**B5P3N2 (Imm2): finding the biaxial strain in the (010) plane that gives a chosen band gap**

Which biaxial strain in the (010) plane gives B5P3N2 (Imm2) a band gap of 0.598 eV, within 0.009 eV? To find out, we ran PBE calculations in GPAW 26.7.0 at several settings. We were able to run the calculations at 0, +1, +2 and +3 %, and at no other settings.

At +1 %, the starting point, the result is 0.692 eV.

The value is above the target. Since one run alone does not indicate the direction, we try +3 %, which gives 0.792 eV.

Based on a linear estimate through the last two runs, the target should lie at about -0.9 %. At 0 %, the nearest available setting, the result is 0.604 eV.

This is within the tolerance, and the search ends with three runs in total.